Which of 13 crystals that contain gallium has a density of 6.81 g/cm³, within 0.08 g/cm³? To answer this, the candidates are calculated one at a time with PET-OMat-S in UPET. The table lists each candidate with its mean atomic mass, which is already known.

```
candidate       structure  mean atomic mass (u)
Ga2InBi3            I-4m2                 146.9
Al3Ga2In3N8            Cm                  42.3
Al3GaSbAs3           Ima2                  62.1
AlGaIn2As4          P-42m                  78.3
SrGaCu2              R-3m                  71.1
Al2GaCd3As3Se3         Cm                  76.9
Ga2BiAs             P-4m2                 105.8
Al3GaP2N2              Pm                  30.1
Al2Ga3InN6             R3                  38.5
GaIn3AsP3              Cm                  72.8
AlGa2In2As5           R3m                  77.1
Zn3Ga3Sb2AsS3          Cm                  68.3
Sr6AlGaN6             P-6                  50.5
```

Earlier results for crystals that contain gallium show that those with a higher mean atomic mass mostly have a higher density. This guides the choice.

1. The search starts with SrGaCu2. It gives 5.57 g/cm³.
2. This falls short of the target. The next crystal, Ga2BiAs, has a higher mean atomic mass of 105.8 u. Its result is 6.15 g/cm³.
3. A linear estimate from the last two results places the target near a mean atomic mass of 145.3 u. The closest remaining candidate is Ga2InBi3 (146.9 u). It gives 6.78 g/cm³.

This is the crystal that was looked for. The search ends here.